We look for a crystal with an ionisation energy of 2.9 eV, allowing 0.1 eV. There are 9 candidates, all films that contain nitrogen. The calculations use PBE+D3 in SIESTA, one candidate at a time. All structures had been relaxed with PBE first. That is a different method from the one used here.

The band gap of every candidate is known from earlier calculations. Here they are.

| candidate | crystal structure | film | band gap (eV) |
|---|---|---|---|
| AlN(11-20) | wurtzite | 7.8 Å | 2.78 |
| ZnGeN2(100) | Pna2_1 | 11.0 Å | 1.11 |
| Si3N4(0001) | P6_3/m | 7.3 Å | 1.77 |
| GaAlN2(010) | Cm | 6.3 Å | 2.27 |
| Al2InN3(11-20) | P3m1 | 6.5 Å | 1.28 |
| GaN(10-10) | wurtzite | 11.2 Å | 1.52 |
| AlCuNCl(11-20) | P3m1 | 9.7 Å | 1.44 |
| Mg2SiSnN4(100) | I-4 | 4.7 Å | 0.74 |
| NaGeN(11-20) | P6_3mc | 9.3 Å | 0.98 |

Earlier results for films that contain nitrogen help here. In these, the ionisation energy is mostly higher when the band gap is larger.

We begin with AlN(11-20) and get 5.6 eV. That is too high. So a crystal with a smaller band gap is next: NaGeN(11-20), with 0.98 eV. It gives 2.9 eV. So this is the crystal we wanted. It meets 2.9 eV.